The search covered 10 crystals that contain yttrium, and the aim was a maximum zone-centre phonon frequency without LO shift of 692.7 cm⁻¹, within 20.0 cm⁻¹. The maximum zone-centre phonon frequency without LO shift was obtained for each candidate in turn with r2SCAN in the unnamed code. Before the search, the mean atomic mass of every candidate was available. These values are listed in the table that follows.

| candidate | mean atomic mass (u) |
|---|---|
| YSc2In2N5 (Immm) | 47.8 |
| Y3NbO7 (Pnma) | 42.9 |
| Lu3YNi4Sb4 (P-43m) | 111.3 |
| YScAlN3 (P3m1) | 33.8 |
| YScAl2O6 (P-3m1) | 28.4 |
| Cs2YAgF6 (Fm-3m) | 57.7 |
| YHO2 (Pmn2_1) | 30.5 |
| YCuO2 (R-3m) | 46.1 |
| Y2Sc2InN5 (C2/m) | 45.3 |
| YNbO4 (C2/m) | 41.0 |

The selection was guided by earlier results for crystals that contain yttrium, in which the maximum zone-centre phonon frequency without LO shift was mostly lower where the mean atomic mass was higher.

The search began with YScAl2O6, which gave 835.9 cm⁻¹. This was too high, so a crystal with a higher mean atomic mass was taken next: YScAlN3, whose mean atomic mass was 33.8 u. It gave 680.9 cm⁻¹. It was thus the crystal that had been looked for, with a result matching the target of 692.7 cm⁻¹.